Adjusting share of In replaced by Ga to set the lattice parameter b of Y2Sc2In3N7 (Imm2)

For Y2Sc2In3N7 (Imm2), the share of In replaced by Ga giving a lattice parameter b of 4.685 Å, within 0.004 Å, was sought. The runs used PBEsol in VASP. Runs were available for 0, 33.3, 66.7 and 100 %, and only for these.

The first run, at 100 %, gave 4.633 Å. The first run used a setting at one end of the range and gave a value that was too low. The search therefore moved to the only side left and tried 66.7 %, which gave 4.670 Å. Moving in the same direction, the next run was at 33.3 %, which gave 4.684 Å. The search ended here, since the result was within the tolerance.